Among 12 crystals that contain indium, which reaches a volume per atom of 17.0 Å³ to within 0.8 Å³? Calculations with CP2K at the PBEsol level, one crystal at a time, decide it. Each candidate with its known mean atomic mass:

```
candidate	mean atomic mass (u)
Li2InCd (F-43m)	60.28
LiInCuS3 (Imm2)	46.91
Al2GaInAs3P (Amm2)	61.78
AlIn4P5 (R3m)	64.11
ScInN2 (P4/mmm)	46.95
Al2InN3 (Imm2)	35.13
MgIn4P4O (P-43m)	62.35
AlIn4SbAs4 (Cm)	90.77
ScInN2 (P3m1)	46.95
GaIn2Sb3 (Imm2)	110.77
In3Sb2As (I-4m2)	110.48
Al2In5As5P2 (R3m)	76.04
```

For crystals that contain indium, earlier results mostly pair a higher mean atomic mass with a larger volume per atom, and this guides the search.

First up is AlIn4P5: 24.7 Å³. Since the value is too high, we pick Al2InN3 with its lower mean atomic mass (35.13 u) and obtain 12.1 Å³. A linear estimate from the last two results points to a mean atomic mass near 46.40 u, so we take LiInCuS3 (46.91 u), the nearest remaining, and get 18.6 Å³. The search ends without a match. The results so far and the search rule put the wanted mean atomic mass between 35.13 u and 46.91 u, and no untried candidate falls in that range. The closest result was that of LiInCuS3, at 18.6 Å³.